The task was to find, among 9 crystals that contain germanium, one whose effective hole mass was 0.69 mₑ within 0.06 mₑ. Candidates were calculated one at a time with PBEsol in VASP 6.6.1. The minimum direct gap of each candidate was known from earlier calculations:

```
candidate   structure  minimum direct gap (eV)
ZrHfGe2O6        P4mm                     1.86
Si2Ge            Imma                     0.85
Zr2HfGeO8       P-4m2                     1.11
Ti2GePbO6      P4/mmm                     1.81
Ge2Pb3Te5        R-3m                     0.54
Si8GeSnC10         Pm                     1.00
Si5Ge9            R3m                     0.55
ZrSi2GeO8         P-1                     2.53
Si2GeSnO8       P-4m2                     3.38
```

The choice was guided by earlier results for crystals that contain germanium: a larger minimum direct gap mostly went with a larger effective hole mass. We started with ZrSi2GeO8, which gave 1.61 mₑ. The value exceeded the target, so we moved to a smaller minimum direct gap and took Ti2GePbO6 (1.81 eV), which gave 0.42 mₑ. A linear estimate from the last two results gave a minimum direct gap of about 1.97 eV. The closest remaining candidate was ZrHfGe2O6 (1.86 eV), which gave 0.71 mₑ. With this result the crystal was identified, and the search was complete.